## Biaxial strain in the (0001) plane needed to reach a target strain normal to the plane in AlCuTe2 (P3m1)

Using PBEsol in GPAW, we determine at which biaxial strain in the (0001) plane the strain normal to the plane of AlCuTe2 (P3m1) comes to -0.53 %, within 0.06 %. The data set covers the settings -1, -0.5, +0.5 and +1 % and no others.

At -1 %, the starting point, the result is 0.59 %. Because a crystal that is stretched in a plane usually gets thinner across it, a result that is too high tells us which side to search on. The next run uses +0.5 % and gives -0.28 %.

The last two results, joined by a straight line, reach the target at about +0.93 %. Taking the nearest available setting, +1 %, gives -0.55 %. This meets the target within the tolerance, and the search stops after three runs.